Calculations with PBEsol in VASP 6.6.1, done one candidate at a time, are used to find which of 10 crystals of space group Imm2 that contain boron has a formation energy of 0.4996 eV/atom within 0.0300 eV/atom. Earlier calculations give the volume per atom of each candidate, as listed below.

```
candidate  volume per atom (Å³)
Tl2MoB2                    16.4
B3P2N                       9.5
GaInBN3                    10.4
Al2BAs3                    19.5
In2BAsN2                   14.7
In2WB2                     15.4
In2BSbAs2                  24.3
Ga2MoB2                    12.3
In2MoB2                    15.3
Al2MoB2                    12.4
```

Among crystals of space group Imm2 that contain boron, a larger volume per atom has mostly gone with a higher formation energy in earlier results, and the search uses this to choose.

The first candidate is Ga2MoB2, with a formation energy of 0.1068 eV/atom. The value is below the target. A candidate with a larger volume per atom, Tl2MoB2 at 16.4 Å³, gives 0.6374 eV/atom. A straight line through the last two results puts the target at a volume per atom of about 15.3 Å³. Of the remaining candidates, In2MoB2 comes nearest (15.3 Å³) and gives 0.3941 eV/atom. Linear estimate: a volume per atom near 15.8 Å³. The closest remaining candidate is In2WB2, at 15.4 Å³, with a result of 0.5005 eV/atom. The search ends here, since this crystal meets the target of 0.4996 eV/atom.